We sought the share of Ge replaced by Si at which the lattice parameter a of GeSn (I-4m2) reaches 4.18 Å, within 0.01 Å, using PET-OMAD-S calculations in UPET. Runs are available at 0, 33.3, 66.7 and 100 % and at no other settings.

The first run, at 0 %, gives 4.30 Å.

Since the first run was made at an extreme setting and the value obtained was too high, the remaining settings all lie on one side. Of these, 33.3 % is the next, and it gives 4.26 Å.

A straight line through the last two runs reaches the target at about 100 %. The nearest available setting is 100 %, which gives 4.18 Å.

This lies within the tolerance, and the search ends here.